# Which of the crystals of space group Pa-3 has the wanted longitudinal speed of sound

The task: find, among 8 crystals of space group Pa-3, a crystal whose longitudinal speed of sound equals 5.09 km/s to within 0.20 km/s. PBE calculations in the unnamed plane-wave code handle one candidate at a time. The table below lists the known mean atomic mass of each candidate.

| candidate | mean atomic mass (u) |
|---|---|
| PtTe2 | 150.1 |
| FeS2 | 40.0 |
| MnTe2 | 103.4 |
| RuTe2 | 118.8 |
| PdSe2 | 88.1 |
| RuS2 | 55.1 |
| OsS2 | 84.8 |
| MoTe2 | 117.0 |

For crystals of space group Pa-3, earlier results link a higher mean atomic mass mostly to a lower longitudinal speed of sound. We pick candidates with this in mind. A first calculation for PtTe2 yields 3.63 km/s. Too low, so we turn to a lower mean atomic mass and pick RuTe2 (118.8 u). The result is 4.96 km/s. This meets the target 5.09 km/s, so this crystal is the one we look for. The search ends after two runs.